Calculations with PET-OMat-S in UPET 0.3.1 are used to find, among 11 crystals of four elements, one whose maximum zone-centre phonon frequency without LO shift equals 462.9 cm⁻¹ within 20.0 cm⁻¹. One candidate is calculated at a time.

For reference, the volumes per atom of the candidates, taken from earlier calculations, are as follows.

```
candidate            volume per atom (Å³)
Sc2AlGaN4 (I-4)                    12.845
ScMn2BiO6 (R3)                     12.207
Al4CoNi2Ir (Pmmm)                  12.424
Al2In3Sb4N (R3m)                   29.733
Li2TaAsO6 (R3)                      9.847
Zr4Nb2C3N3 (P3m1)                  12.115
Ti2MoSiC2 (P-6m2)                  11.968
Hf2SiGeO8 (Pm)                     10.771
Ga5AsP3N (Imm2)                    19.281
CaLaPd4Ge4 (C2/m)                  19.595
Ti2CoNiSi2 (Pmn2_1)                13.110
```

Earlier results for crystals of four elements show that those with a larger volume per atom mostly have a lower maximum zone-centre phonon frequency without LO shift. This guides the choice of the next candidate.

1. The first calculation, for Zr4Nb2C3N3, yields 611.0 cm⁻¹.
2. The value is above the target. Next comes a crystal with a larger volume per atom: Ga5AsP3N, at 19.281 Å³. Its result is 448.6 cm⁻¹.

The result is close enough to 462.9 cm⁻¹, so this is the crystal that was looked for. The search took two runs.